Out of 10 crystals of three elements, one is sought whose effective electron mass equals 0.258 mₑ within 0.010 mₑ. The effective electron mass is computed candidate by candidate with LAK in VASP. The geometries used here come from an earlier relaxation with PBE+D3(BJ).

For each candidate, earlier calculations provide the minimum direct gap. They are summarised below.

```
candidate	structure	minimum direct gap (eV)
SiSn3Se8	P-3m1	1.24
ZnSnO2	P4mm	2.07
Zn2PBr	P3m1	0.43
MgPbO2	P4mm	2.71
SiPbCl6	C2	4.22
W3MoSe8	P-6m2	1.42
ZnSnO2	I4mm	1.72
HgICl	P-4m2	1.10
MgSn3O4	Amm2	2.55
AlB7P8	Imm2	0.80
```

Earlier work on crystals of three elements links the minimum direct gap to the effective electron mass. Where the minimum direct gap is larger, the effective electron mass is mostly larger as well. This guides the selection.

SiPbCl6 is calculated first. The result is 1.447 mₑ.

The target lies below this value. The next crystal should have a smaller minimum direct gap, and Zn2PBr, at 0.43 eV, is chosen. Its result is 0.253 mₑ.

This crystal is therefore the one sought, and the search ends.